**Adjusting strain along [11-20] under uniaxial stress to set the minimum direct gap of ZnCd3Se4 (P3m1)**

The question is at which strain along [11-20] under uniaxial stress the minimum direct gap of ZnCd3Se4 (P3m1) equals 0.517 eV, to within 0.006 eV. It is answered by PBEsol calculations carried out in GPAW. Runs are available only at the following settings: 0, +1.5, +3 and +4.5 %.

The first run is made at 0 % and gives 0.568 eV. The initial run, at the outermost available setting, gave a value that is too high. One side of the range is left. +1.5 % is tried next and yields 0.536 eV. From a linear estimate the target lies at about +2.4 %. At +3 %, the nearest available setting, the value is 0.507 eV. Result of the search: no suitable setting. The target value 0.517 eV lies between the results for the neighbouring settings +1.5 % and +3 %. Of these, +3 % is closer, at 0.507 eV. Interpolating linearly between them places the target near +2.5 %.